To find the biaxial strain in the (10-10) plane at which MgCdSeS (P3m1) has a density of 4.028 g/cm³ (within 0.005 g/cm³), I did a series of r2SCAN runs with the unnamed plane-wave code. The calculations can only be run at -2.4, -1.6, -0.8 and 0 %.

I started at −1.6 %, which gave 4.058 g/cm³. So far the value had come out too high. As stretching a crystal usually lowers its density, the sensible next step was 0 %, and that run gave 3.997 g/cm³.

Drawing a straight line through the last two results gives about −0.81 % for the target. The closest setting I could use was −0.8 %, and there the result was 4.027 g/cm³. So −0.8 % does the job, giving 4.027 g/cm³ against the target of 4.028 g/cm³, and it took three runs.